## Biaxial strain in the (010) plane and the minimum direct gap of HfTiO4 (C2/m)

For HfTiO4 (C2/m), the biaxial strain in the (010) plane is sought that gives a minimum direct gap of 2.91 eV to within 0.01 eV. Each setting is evaluated with PBE in the unnamed code. Calculations are available only at 0, +1, +2 and +3 %, so the question can be answered only for these settings.

At +1 %, the initial calculation yields 2.95 eV.

With the result above the target and no direction yet known, a second run at 0 % is needed. It gives 2.99 eV.

The last two runs, joined by a straight line, point to roughly +2.0 %. Since +2 % is the nearest setting available, it is calculated next and gives 2.91 eV.

Since the target of 2.91 eV is met within the tolerance, the search stops here.